## Finding the biaxial strain in the (0001) plane at which Ga2InN3 (R3) reaches a target mean nearest-neighbour distance

Which biaxial strain in the (0001) plane gives Ga2InN3 (R3) a mean nearest-neighbour distance of 1.989 Å? We accept results within 0.002 Å. The calculations use SevenNet with SevenNet-0. The choice is limited to -2.4, -1.2, 0, +1.2 and +2.4 %. A run at a setting in between is not possible.

At 0 %, the first run gives 1.999 Å. With the value too high, and knowing that stretching a crystal usually moves its atoms apart, we choose -1.2 %. This run gives 1.989 Å. That is within the tolerance, so the search stops here.